## How to pick, from crystals with the half-Heusler structure, a crystal with a given maximum zone-centre phonon frequency without LO shift

The task is to pick out, from 11 crystals with the half-Heusler structure, one that has a maximum zone-centre phonon frequency without LO shift of 278 cm⁻¹ within 7 cm⁻¹. We calculate the maximum zone-centre phonon frequency without LO shift for a single candidate at a time with PBE, run in the unnamed plane-wave code. Earlier calculations have already provided the volume per atom for every candidate, as shown in the table below.

```
candidate  volume per atom (Å³)
ZrPdSn                   21.752
LiAgO                    13.186
TiPtSn                   20.156
HfPtSn                   21.717
LuPtBi                   24.840
NiSnC                    14.547
YHF                      13.291
NiPtSi                   14.766
TiNiSi                   14.459
TiNiGe                   15.151
ZrPtSi                   19.209
```

A helpful pattern comes from earlier results for crystals with the half-Heusler structure: when the volume per atom is larger, the maximum zone-centre phonon frequency without LO shift is mostly lower. We use this to decide where to look.

Our first choice is YHF. Its maximum zone-centre phonon frequency without LO shift turns out to be 922 cm⁻¹.

The result is too high. Following our rule, we turn to LuPtBi, which has a larger volume per atom of 24.840 Å³, and obtain 120 cm⁻¹.

Estimate by straight line: volume per atom ≈ 22.565 Å³. Next ZrPdSn (21.752 Å³): 188 cm⁻¹.

Since the result is too low, the next candidate should have a smaller volume per atom. ZrPtSi, at 19.209 Å³, gives 253 cm⁻¹.

The result is too low. Following our rule, we turn to TiNiGe, which has a smaller volume per atom of 15.151 Å³, and obtain 275 cm⁻¹.

So this is the crystal we were looking for, with a result close enough to 278 cm⁻¹. The search took five runs.